Which of 12 crystals of three elements has a band gap of 2.8 eV within 0.2 eV? To answer this, candidates were calculated one after another using HSE06@PBE as implemented in GPAW 26.7.0. Structural relaxation had been carried out with PBE before the present calculations.

The mean atomic mass of each candidate is already known and is listed below.

| candidate | mean atomic mass (u) |
|---|---|
| Zn3SO2 (Imm2) | 43 |
| Ta2Pb2O7 (Fd-3m) | 81 |
| SrMgF4 (P4/mmm) | 31 |
| LaYO3 (P3m1) | 55 |
| Zr2GeO6 (C222) | 39 |
| K4P3I3 (Cm) | 63 |
| MgCd4Se5 (R3m) | 87 |
| Mg2ZnO3 (P-3m1) | 27 |
| WSBr (F-43m) | 99 |
| Cs2PdC2 (P-3m1) | 79 |
| AgAsO3 (C2/c) | 46 |
| Hg4PbS5 (Imm2) | 117 |

Previous results for crystals of three elements show a general tendency for the band gap to be smaller when the mean atomic mass is higher, and candidates were chosen with this in mind.

1. The calculation for SrMgF4, the first candidate, gives 7.8 eV.
2. Being above the target, this result points to a higher mean atomic mass. WSBr, with 99 u, was therefore calculated next and gives 1.8 eV.
3. From the last two results, a linear estimate gives a mean atomic mass of approximately 88 u. Among the candidates not yet calculated, MgCd4Se5 (87 u) is nearest, and its value is 1.5 eV.
4. For MgCd4Se5, the value departs from the target instead of approaching it. The mean atomic mass alone therefore does not account for the trend. As the result falls short of the target, we turned to K4P3I3, whose mean atomic mass is lower (63 u). The calculated value is 2.7 eV.

This crystal meets the requirement, and no further candidates were examined.